### Search for a target minimum optical phonon frequency among crystals of space group Pm-3m that contain carbon

For 10 crystals of space group Pm-3m that contain carbon, the question is which one reaches a minimum optical phonon frequency of 116.94 cm⁻¹ within 4.00 cm⁻¹. One candidate after another is calculated with PBEsol, using VASP 6.6.1.

Values of the volume per atom, taken from earlier calculations, are shown for every candidate in the table.

```
candidate,volume per atom (Å³)
Lu3PbC,21.01
Mg3TeC,17.74
MgNi3C,10.75
Sc4C3N,12.14
GaFe3C,10.29
AlFe3C,10.23
TaV3C4,9.43
InFe3C,11.10
Ta3InC,15.97
Mn3AlC,10.62
```

Previous results show a trend within crystals of space group Pm-3m that contain carbon: a larger volume per atom mostly goes with a lower minimum optical phonon frequency. The search uses this to choose.

First in line is Sc4C3N. Its calculated minimum optical phonon frequency is 227.07 cm⁻¹. Since the result exceeds the target, the next candidate is Lu3PbC, with a larger volume per atom of 21.01 Å³. Its result is 87.10 cm⁻¹. The last two results, on a straight line, point to a volume per atom near 19.12 Å³. Among the candidates not yet calculated, Mg3TeC (17.74 Å³) lies nearest and gives 116.12 cm⁻¹. Since its value falls within the tolerance, this crystal is the one sought.